### Screening crystals that contain gallium for a given value of band gap

One candidate at a time, LDA calculations in CP2K 2026.2 give the band gap of 12 crystals that contain gallium, with the aim of reaching 2.87 eV within 0.10 eV. All structures used here had first been relaxed with PBEsol. For every candidate, the mean atomic mass is known in advance. The values are as follows.

\begin{tabular}{lrr}
\hline
candidate & structure & mean atomic mass (u) \\
\hline
Al4GaP5 & Imm2 & 33.3 \\
AlGaO3 & R-3c & 28.9 \\
ScAlGaN3 & P3m1 & 30.6 \\
Al5Ga2N7 & R3m & 26.6 \\
La2AlGaO6 & P4/mmm & 47.1 \\
ScAlGa & Imma & 47.2 \\
AlGa3O6 & R32 & 33.2 \\
AlGa2In3As6 & P3m1 & 80.0 \\
GaIn3As4 & Pmm2 & 89.2 \\
GaIn2N3 & P-3m1 & 56.9 \\
InGaZnO4 & R3m & 44.8 \\
Mn2GaCo4Si & R-3m & 55.4 \\
\hline
\end{tabular}

Since earlier results for crystals that contain gallium show that those with a higher mean atomic mass mostly have a smaller band gap, the mean atomic mass of each candidate offered a guide to where its band gap would lie.

The first result is that of ScAlGaN3: 1.24 eV.

With the value too low, a candidate with a lower mean atomic mass follows. Al5Ga2N7, whose mean atomic mass is 26.6 u, gives 2.90 eV.

This is the crystal sought, since its result meets the target of 2.87 eV.